Ni2Cu3Ag (Pm) and biaxial strain in the (001) plane: a step-by-step search for a wanted density

The task is to find the biaxial strain in the (001) plane at which Ni2Cu3Ag (Pm) has a density of 10.01 g/cm³, give or take 0.02 g/cm³. We use LDA in VASP and try one setting after another. Only -1.2, 0, +1.2 and +2.4 % are available as settings for the runs, and any answer must be chosen from among them.

At +1.2 %, the starting point of the search, the result is 9.86 g/cm³. Because the current value is too low, we need to push it the other way. Here a basic physical fact helps: stretching a crystal usually lowers its density. Following it, we choose 0 % and obtain 10.00 g/cm³. This is close enough to 10.01 g/cm³ to count as a match, so no further runs are needed. In total we made two runs.